For ScAlGaN3 (I4mm), the biaxial strain in the (001) plane was sought at which the density equalled 5.364 g/cm³ to within 0.008 g/cm³. The runs used PBEsol in VASP. The set of settings at which runs could be made was restricted to -3, -2, -1 and 0 %.

The search began at 0 %, which gave 5.205 g/cm³.

The current value was too low, and stretching a crystal usually lowers its density. Accordingly, −1 % was chosen as the next setting. Its run gave 5.263 g/cm³.

The last two runs, joined by a straight line, pointed to about −2.7 %. At −3 %, the closest available setting, the result was 5.369 g/cm³.

This value was accepted as within the tolerance, which ended the search.